Among 13 crystals that contain tantalum, the one with a formation energy of −1.832 eV/atom, within 0.050 eV/atom, is sought. The formation energy is calculated for one candidate at a time, with PBE+D3(BJ) in the unnamed plane-wave code.

The mean nearest-neighbour distance of each candidate is known from earlier calculations. The values are listed below.

```
candidate	structure	mean nearest-neighbour distance (Å)
TaS2	R3m	2.465
TaW3Se4S4	P3m1	2.475
Ta3WSeS7	P3m1	2.462
Ta2NiP3F3	Cm	2.152
Ta5NbSe3O9	P31m	2.168
Ta3MoSeS7	P3m1	2.461
Ta2Te3Se	P3m1	2.724
TaMoSe4	P-6m2	2.561
TaSbBr8	P2/m	2.563
TaNb5Se3O9	P31m	2.151
TaNbSe3S	P3m1	2.552
Ta2Re2Te3S5	Cm	2.486
TaSn2SeS5	Cm	2.492
```

Earlier results for crystals that contain tantalum show that those with a larger mean nearest-neighbour distance mostly have a higher formation energy. This is used to guide the choice.

The first choice is TaSn2SeS5, with a result of −0.671 eV/atom. Too high a value is found. Next comes TaNb5Se3O9, whose mean nearest-neighbour distance is smaller, at 2.151 Å. The result is −1.799 eV/atom. This crystal is accordingly the one looked for, and no further crystals are examined.